**Finding the share of In replaced by Al that gives In3AsP2 (Cm) the wanted shear modulus**

We seek the share of In replaced by Al at which In3AsP2 (Cm) attains a shear modulus of 30.2 GPa to within 0.7 GPa, determining it through GFN1-xTB calculations in tblite. It should be kept in mind that the available settings are limited to 0, 66.7, 83.3 and 100 %.

The first run, at 0 %, gives 21.2 GPa. A value that is too low at the very end of the range leaves only the settings on one side to be tried, and the search accordingly moved to 83.3 %, where the result was 30.1 GPa. As this result falls within the tolerance around the target of 30.2 GPa, the search stopped at this point.